# Search over biaxial strain in the (001) plane for a set mean nearest-neighbour distance of SrCaCu2O4 (I4/mmm)

At what biaxial strain in the (001) plane does the mean nearest-neighbour distance of SrCaCu2O4 (I4/mmm) reach 2.095 Å, within 0.002 Å? To be settled by CHGNet 0.3.0 calculations in the chgnet package. Only -1, -0.5, 0, +0.5 and +1 % can be run, and nothing else is available.

The first calculation, at 0 %, comes out at 2.112 Å.

As the value is too high and stretching a crystal usually moves its atoms apart, the search moves to -0.5 %. This gives 2.103 Å.

A straight line through the last two runs reaches the target at about -0.94 %. Nearest available setting is -1 %, which gives 2.095 Å.

Inside the tolerance, so search finished. Total: three runs.